This workflow searches 11 point defects in crystals that contain silicon for one whose maximum gap near the Fermi level equals 0.559 eV to within 0.100 eV, calculating candidates one after another with PBE in CP2K. The table below lists the distance to the site's neighbours of each candidate, as known from earlier calculations.

| candidate | crystal structure | defect | mean distance to neighbours (Å) |
|---|---|---|---|
| Cd4SiSnO8 | F-43m | 25% Al | 2.061 |
| Si5Ge | I-4m2 | P-doped, cell of 30 atoms | 2.389 |
| Si3Ge | Cmcm | 4.17% P | 2.396 |
| Ru2Si3 | P-4c2 | 12.5% Co | 2.377 |
| Si7Ge | P-43m | Al-doped, cell of 64 atoms | 2.427 |
| SiO2 | P4_2/mnm | Sn-doped, cell of 48 atoms | 1.996 |
| Si2Ge | P3m1 | As-doped, cell of 24 atoms | 2.499 |
| Si3GeO8 | P2/m | B-doped, cell of 48 atoms | 1.953 |
| SiSnC2 | I-42d | Ga-doped, cell of 32 atoms | 2.114 |
| Si2Ge3 | Cm | As-doped, cell of 30 atoms | 2.504 |
| SiGe | R3m | Ga-doped, cell of 32 atoms | 2.419 |

In earlier results for point defects in crystals that contain silicon, crystals whose distance to the site's neighbours is larger mostly have a maximum gap near the Fermi level that is smaller, which serves as a guide for the selection.

Starting the search, Si3Ge with 4.17% P is calculated first and gives 0.453 eV.

Since the result lies below the target, a crystal with a smaller distance to the site's neighbours is taken next: P-doped Si5Ge, at 2.389 Å, which gives 0.654 eV.

This crystal satisfies the target within the tolerance, which ends the search after two runs.